# Biaxial strain in the (001) plane as a handle on the strain normal to the plane of V (bcc)

The goal is to find the biaxial strain in the (001) plane at which the strain normal to the plane for V (bcc) comes to -1.19 %, within 0.10 %. I ran PBEsol calculations in the unnamed code at several settings. For reference, the setup only allows runs at -1, -0.5, +0.5 and +1 %.

The first setting tried is -1 %, which gives 1.15 %.

As the value is too high and a crystal that is stretched in a plane usually gets thinner across it, the search shifts to +0.5 %. That run gave -0.57 %.

The linear estimate from the last two runs is about +1.04 %. I used the nearest available setting, +1 %, and got -1.13 %.

This one is inside the tolerance, which ends the search.